# In search of the right thickness of a film with (110) faces: the net spin moment per atom of FeNi (P4/mmm)

For FeNi (P4/mmm), I searched for the thickness of a film with (110) faces that sets its net spin moment per atom to 1.787 μB, within 0.005 μB, using PW91 in FLEUR. The atomic positions and cells had been relaxed with PBEsol before I ran these calculations. The settings available to me were limited to 3.5, 5.2, 7 and 8.7 Å.

The first calculation, at 7 Å, comes out at 1.679 μB. Since the value is too low and one run cannot show the direction, I added a run at 8.7 Å. It gives 1.678 μB.

That made things worse, so the next run is at 5.2 Å, on the opposite side. It gives 1.737 μB. The direction was right, the distance too short. At 3.5 Å, further on, I get 1.786 μB. Since this is within the tolerance, there was no need for another run.